# Search among crystals that contain indium for a target band gap

Which of 9 crystals that contain indium reaches a band gap of 0.286 eV? A deviation of up to 0.070 eV is accepted. The candidates are calculated one after the other, using PBE in GPAW 26.7.0. The calculations used structures relaxed earlier with PBEsol.

For each candidate, the mean atomic mass is already known. It is given below.

| candidate | structure | mean atomic mass (u) |
|---|---|---|
| In2PN | R3m | 69 |
| InAgSe2 | P4/nmm | 95 |
| Ga5InAs6 | Pmm2 | 76 |
| In2NiAu | P2/m | 121 |
| Al4GaInN6 | P1 | 31 |
| Al3Ga2InSb6 | Cm | 89 |
| Li2AlInTe4 | I-4 | 83 |
| Sc2Al2GaInN6 | C2 | 34 |
| Cs2LiInBr6 | P4/mmm | 87 |

Guide for the search: earlier results for crystals that contain indium. In these, the band gap is mostly smaller where the mean atomic mass is higher.

1. First, Sc2Al2GaInN6 is tried. Its band gap is 1.816 eV.
2. The value lies above the target. So the next candidate should have a higher mean atomic mass. Ga5InAs6 is chosen, at 76 u. Its result is 0.243 eV.

The tolerance is met. This crystal is the result of the search.